## MgGeN2 (P3m1): determination of the thickness of a film with (11-20) faces that yields a target ionisation energy

This section describes a search for the thickness of a film with (11-20) faces that brings the ionisation energy of MgGeN2 (P3m1) to 5.98 eV, with a tolerance of 0.02 eV. All runs use PBE0@PBE in GPAW 26.7.0. The crystal structures used here had been relaxed beforehand with PBEsol. Runs are possible at the following settings only: 6.4, 9.6, 12.8 and 16 Å.

The first run is made at 16 Å and gives 5.92 eV. With the first run made at a limit of the range and its value too low, settings on only one side are left for consideration. 9.6 Å is selected next. The result is 6.09 eV.

Between 9.6 Å and 16 Å, where the target is known to lie, a run at 12.8 Å is made and gives 5.97 eV. This is within the tolerance around the target of 5.98 eV, and the search is ended after three runs.